At what biaxial strain in the (11-20) plane does the density of GaMo2C (P6_3/mmc) reach 8.812 g/cm³, within 0.010 g/cm³? Calculations with r2SCAN in GPAW answer this question. The settings open to calculation are -3.6, -2.4, -1.2 and 0 %.

The search starts at 0 %, where the value is 8.598 g/cm³. At this stage the value is too low. Because stretching a crystal usually lowers its density, the search moves to -2.4 %. The result is 8.808 g/cm³. This value is close enough to the target of 8.812 g/cm³. No further run is needed.